The task was to find the biaxial strain in the (0001) plane that brought the density of Bi2Te3 (R-3m) to 7.550 g/cm³, within 0.010 g/cm³. Each run was an r2SCAN+D3(BJ)-ATM+SOC calculation done in the unnamed plane-wave code. We restricted ourselves to -1.6, -0.8, 0, +0.8 and +1.6 %, because no calculations could be carried out at any other setting.

We started at 0 % and got 7.606 g/cm³. At this point the value was too high. We knew that stretching a crystal usually lowers its density, so we chose +0.8 % as the next setting, on the side that this pointed to. It gave 7.557 g/cm³. This met the target of 7.550 g/cm³ within the tolerance, so we stopped.